**A worked example: strain along [100] under uniaxial stress and the volume per atom of GaIn7Te4Se4 (Pm)**

For GaIn7Te4Se4 (Pm), we look for the strain along [100] under uniaxial stress that gives a volume per atom of 31.87 Å³ (within 0.03 Å³). Calculations with r2SCAN+D3(BJ) in VASP 6.6.1 will tell us. Our choice is limited to -2, -1, 0, +1 and +2 %. Any other setting is outside what we can compute.

We start at 0 %. The result is 32.16 Å³. So far the value is too high. Since stretching a crystal usually gives it more volume, the search moves to -2 %. That run gives 31.88 Å³. This is within the tolerance, and the search ends. In total we made two runs.